Which of the crystals of three elements meets a target elastic constant C44

To find an elastic constant C44 of 66.2 GPa, within 4.0 GPa, among 9 crystals of three elements, we evaluate the candidates one at a time with SevenNet-l3i5 in SevenNet 0.13.0.

Earlier calculations give the volume per atom of each candidate, as the table below lists.

```
candidate  structure  volume per atom (Å³)
Hg6Sb3As        R-3m                32.257
Co3PdPt2      P4/mmm                13.544
Cs2CdCl4      I4/mmm                35.472
TiNiSi4         R-3m                15.027
HfAl4C4        P-3m1                11.830
SnSiO4       P-42_1m                10.178
Na3AsS4        P-43m                41.845
SrSbP         P4/nmm                29.181
Ca5Te4O       I4/mmm                29.773
```

The choice follows a trend from earlier results for crystals of three elements: those with a larger volume per atom mostly have a lower elastic constant C44.

1. We begin with Hg6Sb3As and obtain 3.6 GPa.
2. To raise the result, the next candidate is TiNiSi4, whose volume per atom of 15.027 Å³ is smaller. It gives 64.7 GPa.

This crystal is the one the search looks for, so the search ends.